## On the pressure at which Cs2LiSbI6 (Fm-3m) attains a set band gap

For Cs2LiSbI6 (Fm-3m), the pressure is varied until the band gap equals 1.57 eV within 0.01 eV. All runs use PW91 in GPAW. Structures were relaxed beforehand with PBEsol, not with the method used here. Only the settings 0, 1.5, 3 and 6 GPa can be used for runs.

At 0 GPa, the first result is 1.70 eV. An extreme setting was used first and produced a result above the target. Only one side of the range is left to search. 3 GPa gave 1.57 eV. The target is reached within the tolerance, and the search is stopped.